Picking one of the crystals of space group Amm2 by its minimum direct gap

To find which of 11 crystals of space group Amm2 had a minimum direct gap of 0.40 eV (tolerance 0.10 eV), I calculated the minimum direct gap candidate by candidate using VASP 6.6.1 with rSCAN. All structures had been relaxed with r2SCAN first, and the calculations here were done on those. For every candidate the mean atomic mass was already available, as listed below.

```
candidate   mean atomic mass (u)
Ba2TaBiO6                  76.06
Ca2TaBiO6                  56.61
Sr2TaBiO6                  66.12
AlGaIn6Te8                112.90
Al4SbAs3                   56.81
AlGaIn6S8                  65.13
CaZn3O4                    37.53
Ba2NbBiO6                  67.25
Ba2SrTi3O9                 43.32
ZnCdSi4O10                 28.13
ZnCdGe4O10                 39.27
```

For crystals of space group Amm2, a higher mean atomic mass had mostly gone with a smaller minimum direct gap in earlier results. I chose candidates with that in mind.

I started with Ca2TaBiO6, which gave 3.85 eV.

Since the value was too high, I went for AlGaIn6Te8, with a higher mean atomic mass of 112.90 u. It came out at 0.40 eV.

Since that was close enough to 0.40 eV, this crystal was the one sought.